### Target density for Tl3AsS3 (R3m) and the biaxial strain in the (11-20) plane that gets there

The question is at what biaxial strain in the (11-20) plane the density of Tl3AsS3 (R3m) reaches 6.978 g/cm³, to within 0.010 g/cm³. It is answered by calculations with PBEsol in CP2K. The set-up allows -2, -1, 0, +1 and +2 % only, so any answer has to come from one of these.

At +1 % the calculation returns 7.064 g/cm³.

Because stretching a crystal usually lowers its density, and the current value is too high, +2 % is the setting to try next. It gives 6.975 g/cm³.

That is within the tolerance of the target, so the search stops here after two runs.